# Finding the pressure that gives WTeS (R3m) a target volume per atom

The aim was a volume per atom of 20.94 Å³ for WTeS (R3m), to within 0.04 Å³, by adjusting the pressure. The calculations used rev-vdW-DF2 in VASP. No settings other than 0, 0.5, 1 and 2 GPa can be used for the runs.

At 0 GPa, the calculation gives 21.41 Å³. At this point the result is too high. It is known that pressure lowers the volume per atom, so the search moves to 1 GPa. This gives 20.96 Å³. The result is within the tolerance, which ends the search after two runs.